## Adjusting the thickness of a film with (100) faces to reach a required ionisation energy of TiO2 (rutile)

An ionisation energy of 7.81 eV, within 0.02 eV, is targeted for TiO2 (rutile) by varying the thickness of a film with (100) faces. All runs were made in VASP with PBEsol. Runs can only be performed at the following settings: 4.6, 6.9, 9.2 and 11.5 Å.

Starting at 4.6 Å, the result is 8.01 eV. A result that is too high at the edge of the range leaves only one direction open. Accordingly, 9.2 Å was chosen next, giving 7.71 eV.

Since the target falls between the values obtained at 4.6 Å and 9.2 Å, a run at 6.9 Å was made, giving 7.82 eV. That lies within the tolerance, and no further runs were needed.